At which share of Zn replaced by Mg does the transverse speed of sound of LiZnAs (half-Heusler) reach 3.175 km/s, within 0.020 km/s? Calculations with PET-OMAD-S in UPET 0.3.1 answer this. Keep in mind that the crystal can be computed at 0, 25, 50, 75 and 100 % only.

Starting at 100 %, we obtain 3.347 km/s. Next comes 75 %, which gives 3.180 km/s. It is chosen because the first run, made at the extreme setting, gave a value that was too high, so only settings on the opposite side are left to try. No more runs are needed, since this result is within the tolerance of the target.